Which of 14 films with (010) faces that contain oxygen has an electron affinity of 5.4 eV, within 0.2 eV? The electron affinity is calculated with PBEsol in GPAW, one candidate at a time.

Values of band gap for all candidates are available from previous calculations:

```
candidate       crystal structure                    film  band gap (eV)
Ti2N2O(010)                Cmc2_1                   9.0 Å           2.06
BaSr4O5(010)                 Immm                   7.8 Å           2.19
SiGeSn2O8(010)               Cmm2                   9.6 Å           0.77
Mg2SiO4(010)                 Pbam                   8.8 Å           3.65
Sr2ZnWO6(010)              P2_1/c                  11.2 Å           2.25
CsSO2F(010)                  Pnma                   6.3 Å           4.41
HfSnO4(010)                  Cmmm                  13.7 Å           1.78
Ge2N2O(010)                    Cc                  10.8 Å           1.94
Na2SO4(010)                  Fddd                   4.9 Å           4.59
LaY2ScO6(010)                   –  8 Å, Sc at the surface           2.85
TiSiO4(010)                  Cmmm                  12.6 Å           1.08
AlInO3(010)                    Cc                   6.1 Å           2.09
Sc2TiSiO7(010)                 Cm                   8.7 Å           3.87
Zn2CdO3(010)                 Imm2                  10.0 Å           0.79
```

In earlier results for films with (010) faces that contain oxygen, the electron affinity is mostly smaller when the band gap is larger. This relation is used to select the next candidate.

The first candidate is AlInO3(010), with a calculated electron affinity of 4.4 eV. This is below the target, so the next candidate has a smaller band gap: TiSiO4(010), with a band gap of 1.08 eV. It gives 6.6 eV. A straight line through the last two results puts the target at a band gap of about 1.63 eV. Of the remaining candidates, HfSnO4(010) comes nearest (1.78 eV) and gives 5.6 eV. The result agrees with the target of 5.4 eV within the tolerance. The search ends with this crystal.